Using rev-vdW-DF2 in VASP 6.6.1, I search for the biaxial strain in the (0001) plane at which the band gap of CdBr2 (R-3m) equals 2.55 eV, within 0.01 eV. The settings at which I am able to carry out runs are -1.2, 0, +1.2 and +2.4 %.

A run at +2.4 % comes first, and it yields 2.37 eV. Since I began at an extreme setting and the value was too low, every remaining candidate lies on one side of it. I therefore move to +1.2 % and obtain 2.47 eV. If I draw a straight line through the last two results, it meets the target near +0.2 %. I run the closest available setting, 0 %, and obtain 2.55 eV. With this I have reached 2.55 eV within the tolerance, after three runs in all.

Here, in the order in which I made them, are all the runs discussed so far.

| strain (%) | band gap (eV) |
|---|---|
| 2.4 | 2.37 |
| 1.2 | 2.47 |
| 0 | 2.55 |